The task is to find, among 13 crystals that contain lithium, the one with a minimum direct gap of 3.6 eV within 0.2 eV. Calculations with HSE06 in VASP 6.6.1 treat the candidates one by one. The calculations use crystal structures relaxed beforehand with another method, PBEsol.

For every candidate, the mean atomic mass is already known and appears in the table.

| candidate | mean atomic mass (u) |
|---|---|
| Li7TaO6 (R3) | 23.3 |
| RbLiTaNbO6 (R3m) | 46.2 |
| Li7SbO6 (R3) | 19.0 |
| LiCr4AsO8 (I-4m2) | 29.8 |
| LiAu3O2 (R-3m) | 105.0 |
| BaLiBi (P-6m2) | 117.8 |
| Li2O (antifluorite) | 10.0 |
| Li8ZrO6 (R-3) | 16.2 |
| LiFeN (P6_3mc) | 25.6 |
| NaLi2CuO2 (I4mm) | 22.1 |
| BaLiH3 (cubic perovskite) | 29.5 |
| Li2HfWO6 (P4/m) | 47.2 |
| NaLiCrO4 (Cmcm) | 20.8 |

The search relies on a trend from earlier results for crystals that contain lithium: where the mean atomic mass is higher, the minimum direct gap is mostly smaller.

The search starts with BaLiBi, whose minimum direct gap comes out at 0.9 eV. The result falls short of the target. The search moves to a lower mean atomic mass and takes Li2HfWO6 (47.2 u), which gives 3.7 eV. This matches the target of 3.6 eV, and the search ends after two runs.